# Dependence of the volume per atom of MoTe2 (P6_3/mmc) on the biaxial strain in the (0001) plane

For MoTe2 (P6_3/mmc), the biaxial strain in the (0001) plane is varied until the calculated volume per atom equals 26.841 Å³ within 0.100 Å³. All runs use rev-vdW-DF2 in Quantum ESPRESSO 7.5. Calculations are available only at the settings -3, -1.5, 0, +1.5 and +3 %.

At +1.5 %, the first calculation yields 26.220 Å³.
The value so far is too low. Since stretching a crystal usually gives it more volume, the next run used +3 %, which gave 26.799 Å³.
This meets the target of 26.841 Å³ within the tolerance, and the search concludes after two runs.